Screening crystals that contain chlorine for a target minimum direct gap

Which of 13 crystals that contain chlorine has a minimum direct gap of 1.1 eV within 0.1 eV? Minimum direct gap is calculated one candidate at a time with optB88-vdW in CP2K.

The formation energy of the candidates, from earlier calculations:

| candidate | formation energy (eV/atom) |
|---|---|
| KInBrCl (Amm2) | -1.5665 |
| CsNaYTlCl6 (F-43m) | -2.2115 |
| HfCl4 (C2/c) | -2.1544 |
| BaGeCl4 (P4/nmm) | -1.9577 |
| ZrCl4 (P2/c) | -2.1159 |
| LiCl (I4/mmm) | -2.0264 |
| NbSbCl8 (Cmmm) | -1.1649 |
| GaInAsCl (R3m) | -0.4719 |
| HfCl4 (P2/c) | -2.1144 |
| LiCuCl2 (P4/mmm) | -1.2674 |
| TiCl4 (C2/c) | -1.8651 |
| SrGeCl4 (P4/nmm) | -1.8491 |
| Cs2AuSbCl6 (Fm-3m) | -1.4230 |

Earlier results for crystals that contain chlorine show that a higher formation energy mostly goes with a smaller minimum direct gap. This guides the choice of candidates.

The first candidate, ZrCl4, gives 3.5 eV.

The value is above the target, so the next candidate has a higher formation energy. This is NbSbCl8 (-1.1649 eV/atom), which gives 1.1 eV.

This crystal is the one looked for, and the search ends here.